Consider 10 crystals of space group R-3m. Using PBEsol+D3(BJ) in SIESTA 5.4.2, we calculate the band gap candidate by candidate until one reaches 4.36 eV within 0.10 eV.

The table below lists, for each candidate, the formation energy obtained in earlier calculations.

| candidate | formation energy (eV/atom) |
|---|---|
| LaAgF4 | -3.0856 |
| Ca3P2O8 | -3.0407 |
| BaCaC2O6 | -2.4056 |
| BaCdC2O6 | -1.8793 |
| LuOF | -4.0211 |
| LaOF | -3.9980 |
| Ca3As2O8 | -2.3173 |
| BaMgC2O6 | -2.2989 |
| BaZnC2O6 | -1.9442 |
| RbLaF4 | -3.8759 |

For crystals of space group R-3m, earlier results indicate that formation energy and band gap mostly run against each other. A higher formation energy tends to mean a smaller value of band gap, and we let this steer the search. Beginning with Ca3As2O8, we find 3.72 eV. The value lies below the target, so the next candidate should have a lower formation energy. We take Ca3P2O8, with -3.0407 eV/atom, and obtain 5.55 eV. From a linear estimate through the last two results, the target should lie at a formation energy near -2.5703 eV/atom. Of the candidates still open, BaCaC2O6 at -2.4056 eV/atom is nearest. It gives 4.30 eV. This is the crystal we were looking for, and it took three runs to find it.